A search of crystals of space group P3m1 that contain selenium for a given formation energy

Among 15 crystals of space group P3m1 that contain selenium, which has a formation energy of −0.291 eV/atom, within 0.020 eV/atom? We calculate the formation energy for one candidate after another with PBEsol in the unnamed code.

For all candidates, the mean atomic mass is available beforehand:

```
candidate     mean atomic mass (u)
Mg3Hg3Te4Se2                 111.9
Zn3Hg3Te4Se2                 122.2
Zn3Cd3Se2S4                   68.3
LaAgSeO                       85.4
Zn3HgTe2Se2                  101.2
HgCdSe2                      117.7
Cu6TeSeS4                     59.7
Mg3Cu3SeS5                    41.9
Pb2SeS                       131.4
Cd2Hg2Te3Se                  136.0
Cd2Pb2Te3Se                  137.6
Hg3Te2Se                     156.0
Cd2HgSe2S                    102.6
Zn2SeS                        60.4
Zn2Cd4SeS5                    68.3
```

Among crystals of space group P3m1 that contain selenium, a higher mean atomic mass mostly goes with a higher formation energy, according to earlier results. The search uses this rule. Start with HgCdSe2. The result is −0.383 eV/atom. The result is below target, so a higher mean atomic mass is called for. Zn3Hg3Te4Se2 has 122.2 u and comes out at −0.283 eV/atom. The condition is satisfied, and the search is complete after two runs.